We want to find, among 10 crystals that contain antimony, one whose density is 7.3 g/cm³ to within 0.1 g/cm³. Each candidate is calculated in turn with PBE in VASP 6.6.1.

For guidance, the table below gives the known mean atomic mass of each candidate.

```
candidate     structure  mean atomic mass (u)
Al4GaSb2As3         R3m                 64.59
In8Sb3As5          Pmm2                103.65
La2InAgSb4        P-4m2                123.44
Tl9Sb2AsS9         P3m1                116.50
Na3Sb             Fm-3m                 47.68
BaFe4Sb12          Im-3                107.17
In4SbAsP2            Pm                 89.74
LaSc2SbO6           R32                 44.66
GeSnSb2Te4Se         Cm                113.80
SbSe          rock salt                100.37
```

Since earlier results for crystals that contain antimony show that those with a higher mean atomic mass mostly have a higher density, we let the mean atomic mass guide which candidate comes next.

The first candidate is In4SbAsP2, and its density comes out as 5.0 g/cm³. Below target. A candidate with a higher mean atomic mass is taken: La2InAgSb4, mean atomic mass = 123.44 u, giving 7.3 g/cm³. This is the crystal we were looking for, so the search ends here, after two runs.